This entry records the search for a crystal, among 8 point defects in crystals that contain aluminium, with a substitution energy of 0.8 eV, within 0.1 eV. The substitution energy is calculated with LDA in VASP, one candidate at a time. The change in volume per atom of each candidate is known from earlier calculations and is listed below.

| candidate | crystal structure | defect | change in volume (%) |
|---|---|---|---|
| AlGa4As3P2 | R3m | Ge-doped, cell of 30 atoms | 0.05 |
| InAlN2 | P3m1 | Sn-doped, cell of 36 atoms | 2.45 |
| ScAl5N6 | R3 | Sn-doped, cell of 48 atoms | 1.09 |
| TiNbAl2Ru4 | P4/mmm | Hg-doped, cell of 32 atoms | 1.45 |
| AlRh3 | P6_3/mmc | Cd-doped, cell of 24 atoms | 1.50 |
| Al5BP2N4 | P3m1 | Se-doped, cell of 48 atoms | 0.93 |
| AlInAsP | R3m | Zn-doped, cell of 28 atoms | -2.11 |
| AlRu | CsCl type | Sb-doped, cell of 32 atoms | 2.14 |

Previous results for point defects in crystals that contain aluminium suggest that the substitution energy is mostly higher when the change in volume per atom is larger, and the candidates are chosen accordingly.

1. For the first candidate, Sn-doped ScAl5N6, the calculation yields 5.5 eV.
2. Too high, so Zn-doped AlInAsP is tried next, with a smaller change in volume per atom of -2.11 %. Its result is 0.2 eV.
3. Too low. The search turns to Ge-doped AlGa4As3P2, whose change in volume per atom of 0.05 % is larger, and finds 1.1 eV.

After three runs, the search is closed without a result. The rule used to select candidates, taken together with the values already computed, places the required change in volume per atom between -2.11 % and 0.05 %. No untried candidate lies in this range. Of the crystals examined, Ge-doped AlGa4As3P2 came nearest, with 1.1 eV.